We search for the strain along [100] under uniaxial stress that brings the volume per atom of ZnBe3SeO3 (Pm) to 10.792 Å³, within 0.008 Å³, using PBEsol calculations in VASP. Results can be obtained for -1.5, -0.75, 0, +0.75 and +1.5 %, but not for intermediate or other settings.

At 0 %, the first run yields 10.852 Å³. The current value is too high, and stretching a crystal usually gives it more volume. The search therefore moves to -0.75 %, which yields 10.814 Å³. A linear estimate from the last two runs gives about -1.18 %. The closest setting available is -1.5 %, which yields 10.775 Å³. With the target of 10.792 Å³ falling between the results for the neighbouring settings -1.5 % and -0.75 %, and neither within tolerance, the search ends without a match. The best available setting is -1.5 %, giving 10.775 Å³. The target would be reached at about -1.17 % on a straight line between the two.

The runs described above are collected below in the order performed.

\begin{tabular}{lr}
\hline
strain (\%) & volume per atom (Å³) \\
\hline
0 & 10.852 \\
-0.75 & 10.814 \\
-1.5 & 10.775 \\
\hline
\end{tabular}